# Finding the biaxial strain in the (0001) plane that gives Cd2TeS (P3m1) a chosen density

The aim is to find the biaxial strain in the (0001) plane giving Cd2TeS (P3m1) a density of 5.36 g/cm³, accurate to 0.01 g/cm³. Each run is a PBEsol calculation in VASP. The runs are restricted to 0, +1.5, +3 and +4.5 %. No other settings can be used.

The first run, at +4.5 %, gives 5.19 g/cm³. So far the result is too low, and we know that stretching a crystal usually lowers its density. That points to +3 % as the next setting. It gives 5.27 g/cm³. From a straight line through the last two runs, the target should lie near +1.3 %. A run at +1.5 %, the nearest setting on offer, gives 5.36 g/cm³. The result lies within the tolerance, which ends the search after three runs.

Here is the full list of runs from this section, in the order they were run.

```
strain (%),density (g/cm³)
4.5,5.19
3,5.27
1.5,5.36
```